## AgF (rock salt): adjusting share of Ag replaced by Na to obtain a required lattice parameter a

The lattice parameter a of AgF (rock salt) is to be brought to 4.8031 Å, within 0.0100 Å, by adjusting the share of Ag replaced by Na. All runs use PBEsol in VASP. Calculations are available only at the following settings: 0, 25, 50, 75 and 100 %.

The first run, at 25 %, gives 4.8519 Å. A second run is needed to find the direction, the first value being too high. It is made at 75 % and gives 4.7396 Å. On a linear estimate from the last two runs, about 47 % is required. The run at 50 %, closest to this, gives 4.8083 Å. The value is sufficiently close to the target of 4.8031 Å, and the search is complete after three runs.